This search looks for the biaxial strain in the (001) plane that gives SrZn2Ge2 (I4/mmm) a strain normal to the plane of 0.831 %, allowing 0.200 %. All runs are done in VASP with PBE. Only the settings -2, -1, +1 and +2 % are accessible to the calculations.

Run 1 is made at -2 %. Result: 2.034 %.
So far the result is too high. It is known that a crystal that is stretched in a plane usually gets thinner across it. The next setting is therefore -1 %, and it yields 0.910 %.
The target is met at -1 %, with 0.910 %, after two runs.